Question: at what share of Ge replaced by C does the mean nearest-neighbour distance of Si5Ge3 (P-43m) reach 2.1259 Å, within 0.0200 Å? I answered this with PBEsol calculations in VASP. The setting can only take the values 0, 33.3, 66.7 and 100 %.

Starting at 100 % gives 1.9863 Å. Result of the first run is too low, and it was taken at the outermost setting. The search therefore continues on the only side left, with 33.3 %, giving 2.1352 Å. That is within the tolerance of the target, so the search stops here after two runs. If exactly 2.1259 Å is wanted, interpolating the runs gives roughly 37.5 %.